The aim here is to find the biaxial strain in the (001) plane that gives SrVO3 (cubic perovskite) a reflectance at 589 nm of 12.40 %, within 0.06 %. I ran the calculations with r2SCAN in VASP. The settings are limited to -1, -0.5, 0, +0.5 and +1 %, so any run has to use one of them.

At 0 %, the first run gave 12.93 %. The value is too high, and one run alone does not show the direction. A second run at +1 % gave 13.62 %. The last two runs put the target at about −0.77 % on a straight line. At −1 %, the nearest available setting, I got 12.36 %. Since this lies within the tolerance, no further runs were needed. The search took three runs in total.

The runs described above appear in the table below, earliest first.

```
strain (%),reflectance at 589 nm (%)
0,12.93
1,13.62
-1,12.36
```